# Finding a wanted effective hole mass among crystals that contain tellurium

The task is to find, among 9 crystals that contain tellurium, a crystal with an effective hole mass of 0.22 mₑ, within 0.01 mₑ. Each candidate is calculated in turn with WC in SIESTA 5.4.2. Before these calculations, all structures had been relaxed with r2SCAN.

The table below lists the band gap for every candidate, taken from earlier calculations.

| candidate | structure | band gap (eV) |
|---|---|---|
| MgZn4Te5 | R3m | 1.349 |
| Mg4TeSe3 | P3m1 | 1.685 |
| Zn5Te3Se2 | Cm | 1.106 |
| Cd5Te3Se2 | Cm | 0.462 |
| Zn5Te4Se | R3m | 0.818 |
| Zn4TeSe3 | P3m1 | 0.576 |
| Cd4TeSe2S | Pmm2 | 0.347 |
| Cd6TeS5 | C2 | 0.845 |
| Zn6Te3Se2S | P3m1 | 0.560 |

Earlier results give us a hint for crystals that contain tellurium. Those whose band gap is larger mostly have an effective hole mass that is larger, so we pick candidates with that in mind.

We start with Zn5Te3Se2, whose effective hole mass comes out as 0.20 mₑ.

Too low. We move to MgZn4Te5, whose band gap is larger at 1.349 eV, and get 0.23 mₑ.

With this result within the tolerance, we have found our crystal after two runs in total.